This search targets a longitudinal speed of sound of 4.63 km/s, within 0.30 km/s, among 10 crystals of space group Pm. Each candidate is calculated separately with PBEsol in the unnamed plane-wave code.

Below, each candidate is given with its volume per atom from prior calculations.

<table>
<tr><th>candidate</th><th>volume per atom (Å³)</th></tr>
<tr><td>HfTi2MoSi4</td><td>14.842</td></tr>
<tr><td>Zr2TiPtSi4</td><td>15.822</td></tr>
<tr><td>WMoSn2O10</td><td>16.089</td></tr>
<tr><td>AlGaIn2P4</td><td>22.674</td></tr>
<tr><td>Si7SnC8</td><td>10.966</td></tr>
<tr><td>Si7PbC8</td><td>11.155</td></tr>
<tr><td>Si6SnC</td><td>18.787</td></tr>
<tr><td>Si7GeC8</td><td>10.522</td></tr>
<tr><td>CsRb3Pb4Br12</td><td>35.176</td></tr>
<tr><td>MgZnCd2S4</td><td>22.742</td></tr>
</table>

The choice of the next candidate follows a trend seen in earlier results for crystals of space group Pm: a larger volume per atom mostly accompanies a lower longitudinal speed of sound.

For Si7GeC8, the first candidate, the longitudinal speed of sound comes out as 11.28 km/s. This is too high, so a crystal with a larger volume per atom follows: MgZnCd2S4, with 22.742 Å³. It gives 4.71 km/s. This is the crystal sought, and the search ends after two runs.